Calculations with MACE-MPA-0 in MACE are used to find at which biaxial strain in the (001) plane the mean nearest-neighbour distance of TiWTe8 (P422) comes to 2.8440 Å, within 0.0007 Å. Runs could be performed at -2.4, -1.2, 0, +1.2 and +2.4 % and at no other settings.

At 0 %, the first run yields 2.8388 Å.
Here the value was too low, and stretching a crystal usually moves its atoms apart. The next setting chosen on that basis was +2.4 %, giving 2.8441 Å.
Since this is within the tolerance of the target value, the search was complete after two runs.
Between the runs, interpolation gives about +2.35 % as the point where 2.8440 Å is reached exactly.